### Finding the biaxial strain in its plane that gives GaInTeSe (single layer) a chosen minimum direct gap

For GaInTeSe (single layer), we look for the biaxial strain in its plane at which the minimum direct gap comes to 0.250 eV, within 0.010 eV. Each run is a calculation with LDA in Quantum ESPRESSO. These calculations start from structures that had been relaxed with PBEsol, not with the method used for the values themselves. Calculations are available only at the following settings: -1.2, 0, +1.2 and +2.4 %.

The search begins at 0 %, where the result is 0.319 eV. This lies above the target. To learn which way the value moves, we add a run at +1.2 %, and it gives 0.402 eV. If we draw a straight line through the last two results, it meets the target near −1.0 %. We run at −1.2 %, the closest setting available, and obtain 0.252 eV. This is within the tolerance of the target, so the search ends here.